Calculations with PBE, performed in the unnamed code, are used to determine the pressure at which the volume per atom of Nb3Ru2N5 (R-3m) equals 10.201 Å³ to within 0.020 Å³. Within this study, a crystal can be evaluated at 0, 3, 6, 9 and 12 GPa only.

The first run, at 0 GPa, gives 10.442 Å³. The result up to this point is too high. Given that pressure lowers the volume per atom, the setting 6 GPa is examined next. It gives 10.210 Å³. The target of 10.201 Å³ is thereby met within the tolerance, and the search stops here.